The task is to find, among 11 crystals that contain titanium, a crystal whose degree of spin polarisation near the Fermi level is 47.63 % to within 2.00 %. I run RPBE calculations in GPAW 26.7.0 for one candidate after another. All structures come from an earlier relaxation with PBEsol. The mean atomic mass of each candidate is already known and is listed below.

```
candidate    structure  mean atomic mass (u)
Sr2TiVTe6        P-3m1                 104.0
Sr2TiCrTe6       P-3m1                 104.1
TiSnPbC           P3m1                  96.4
ScTiSb2O6         Pmm2                  43.2
Ti3Ta2Co4Cu       P4mm                  80.5
Sr2TiMnTe6       P-3m1                 104.4
TiAlInP3          P3m1                  47.1
Hf2TiVN4          Cmmm                  64.0
TiTaO4            Cmmm                  48.8
TiFeSb2O6         Pmm2                  44.3
TiRuPb2O6         I4/m                  65.9
```

Within crystals that contain titanium, the earlier data show that a higher mean atomic mass usually means a lower degree of spin polarisation near the Fermi level. This guides which crystal I look at next.

The first candidate is TiAlInP3. Its degree of spin polarisation near the Fermi level comes out as 71.19 %. To bring the value down, I go to a crystal with a higher mean atomic mass: Hf2TiVN4 (64.0 u). It gives 6.27 %. From the last two results, a straight line suggests a mean atomic mass near 53.2 u. I take TiTaO4, the nearest of those left at 48.8 u, and obtain 48.32 %. This is the crystal I was looking for, so the search ends here.